The aim is to find the pressure at which Ge2PbC (P3m1) has a Fermi velocity of 7.415 ×10⁵ m/s, to within 0.020 ×10⁵ m/s. The runs use r2SCAN in VASP. These calculations start from structures that had already been relaxed with rev-vdW-DF2. We can only run the calculations at 0, 0.5, 1, 1.5 and 2 GPa.

Run one is at 0.5 GPa. It gives 7.167 ×10⁵ m/s. This falls short of the target. A second run at 1 GPa shows how the value responds, giving 7.255 ×10⁵ m/s. The linear estimate from the last two runs puts the target near 1.91 GPa. We run at 2 GPa, the closest setting available, and get 7.426 ×10⁵ m/s. That result is close enough to the target of 7.415 ×10⁵ m/s, and we stop after three runs.